Among 13 crystals that contain lead, the one with a transverse speed of sound of 2.60 km/s, within 0.07 km/s, was sought. The transverse speed of sound was calculated for one candidate at a time with r2SCAN in VASP 6.6.1. For all candidates, the mean atomic mass is known in advance, as listed below.

\begin{tabular}{lrr}
\hline
candidate & structure & mean atomic mass (u) \\
\hline
PbSe & rock salt & 143 \\
CsPbI3 & Cmcm & 144 \\
Si3Pb & Fmm2 & 73 \\
Si2Pb & P3m1 & 88 \\
BaAlPb & P-6m2 & 124 \\
TiPbBi2O6 & R3 & 77 \\
CsPbBr3 & cubic perovskite & 116 \\
SnPb2S3 & P-3m1 & 105 \\
Pb2SeS & P-3m1 & 131 \\
SrNb2PbO6 & Fm-3m & 58 \\
PbTiO3 & cubic perovskite & 61 \\
Pb4Te3Se & Pmmm & 161 \\
FeCo2Pb & Heusler & 95 \\
\hline
\end{tabular}

Earlier results for crystals that contain lead show that those with a higher mean atomic mass mostly have a lower transverse speed of sound. This relation was used to guide the choice of candidates.

First, SnPb2S3 was calculated, yielding a transverse speed of sound of 2.21 km/s. A crystal with a lower mean atomic mass was needed after this low value, and Si2Pb, at 88 u, was calculated, giving 2.60 km/s. This crystal was therefore identified as the one sought, after two runs.